### Pressure required for a target density in KInP2S7 (C2)

This entry documents a search for the pressure at which KInP2S7 (C2) attains a density of 2.82 g/cm³ (tolerance 0.01 g/cm³), using PBEsol in the unnamed code. Calculations are available only at the following settings: 0, 0.5, 1 and 2 GPa.

Starting at 0 GPa, the value obtained is 2.68 g/cm³. As pressure raises the density, and the value obtained so far was too low, the search continued with 0.5 GPa. The result was 2.76 g/cm³. From the last two points, a linear estimate puts the target at roughly 0.88 GPa. The nearest setting is 1 GPa, where the result is 2.83 g/cm³. This value lies within the tolerance of the target, and the search stops after three runs.